We look for the strain along [100] under uniaxial stress at which the mean nearest-neighbour distance of Ga2AsP (Cmm2) equals 2.3586 Å, allowing a tolerance of 0.0009 Å. The answer comes from calculations with PET-MAD-S 1.6+D3(BJ) in UPET. Keep in mind that runs exist only for -3, -2, -1 and 0 %, so the answer must be one of these settings.

We begin at 0 %, where the calculation gives 2.3771 Å.

The value so far is too high. Since stretching a crystal usually moves its atoms apart, the next setting to try is -2 %, which gives 2.3660 Å.

From the last two runs, a linear estimate places the target at roughly -3.3 %. The next run is at -3 %, the closest available setting, and yields 2.3592 Å.

The value is within the tolerance, which completes the search after three runs.